The question is this. At what biaxial strain in the (001) plane does the density of ZrHfTi2S8 (Pm) reach 4.85 g/cm³, within 0.01 g/cm³? We answer it with PBEsol calculations in the unnamed plane-wave code. Runs are only possible at -3.6, -2.4, -1.2 and 0 %.

At 0 %, the starting point, the value is 4.73 g/cm³. The current value is too low. It is known that stretching a crystal usually lowers its density. This points towards −2.4 %, which gives 4.84 g/cm³. The result falls within the tolerance. No further runs are needed.